The task is to pick, from 14 crystals that contain sulfur, a crystal whose minimum direct gap is 4.61 eV, within 0.10 eV. The minimum direct gap is computed with GLLB-SC in GPAW 26.7.0, one candidate after another. Before these calculations, the structures had been relaxed with a different method, PBEsol.

As a guide, the mean atomic mass of all candidates is listed here.

| candidate | structure | mean atomic mass (u) |
|---|---|---|
| ZnHgSeS | R3m | 94.3 |
| Al2S3 | R-3c | 30.0 |
| AgHS | Pmc2_1 | 47.0 |
| Zn3BeSeS3 | P3m1 | 47.5 |
| Na3SbS4 | I-43m | 39.9 |
| Si2P2S | Cmc2_1 | 30.0 |
| BeSO4 | I-4 | 17.5 |
| Zn3Cd3Te5S | Cm | 100.3 |
| Zn3Sb2S2Cl8 | C2/m | 52.5 |
| Mg3HgSeS3 | P3m1 | 56.1 |
| Zn4SeS3 | P3m1 | 54.6 |
| Cd6TeSeS4 | R3 | 84.1 |
| VGaS4 | Cmcm | 41.5 |
| ZnGa2S4 | P-42m | 47.6 |

Earlier results show that, for crystals that contain sulfur, those with a higher mean atomic mass mostly have a smaller minimum direct gap. The choice of candidates follows this. The first candidate, Zn4SeS3, gives 2.90 eV. Too low, so the next choice is Na3SbS4, whose mean atomic mass is lower at 39.9 u. The result is 3.54 eV. Since the result is too low, I moved to a crystal with a lower mean atomic mass, namely Al2S3 (30.0 u), which gives 4.57 eV. That is within tolerance, so this crystal is the answer to the search.